We look among 12 crystals of space group Pmn2_1 for one with a density of 8.35 g/cm³, within 0.20 g/cm³. The density is calculated for one candidate at a time, with PET-OMat-S+D3(BJ) in UPET. Below, each candidate appears with its known mean atomic mass.

```
candidate  mean atomic mass (u)
Ca2SeSO6                   28.7
TiGeO4                     30.7
VAsO5                      29.4
Li3PO4                     14.5
In2AsP                     83.9
TaIrS4                     83.6
Ga2AsP                     61.3
MgZnTe2                    86.2
In2PN                      68.7
Al2AsP                     40.0
WMoTeSe3                  107.4
WMoSe3S                    91.5
```

The choice follows a trend from earlier results for crystals of space group Pmn2_1: where the mean atomic mass is higher, the density is mostly higher.

For TiGeO4, the first candidate, the density is 5.08 g/cm³. Below the target, the search moves to a higher mean atomic mass and takes TaIrS4 (83.6 u). This gives 7.44 g/cm³. Linear estimate: a mean atomic mass of about 104.0 u. Nearest remaining candidate: WMoTeSe3, at 107.4 u. Result: 8.46 g/cm³. The tolerance is met. The search is complete after three runs.